InSb (I-4m2): the biaxial strain in the (001) plane for a given volume per atom

At which biaxial strain in the (001) plane does the volume per atom of InSb (I-4m2) reach 28.193 Å³, within 0.050 Å³? Calculations with r2SCAN in GPAW answer this. Results can be obtained at -0.8, 0, +0.8 and +1.6 % only.

The search starts at 0 %. The result is 27.477 Å³. So far the value is too low. It is known that stretching a crystal usually gives it more volume. This points to +1.6 % as the next setting. The result is 28.160 Å³. This is within the tolerance of the target. The search ends with two runs in total.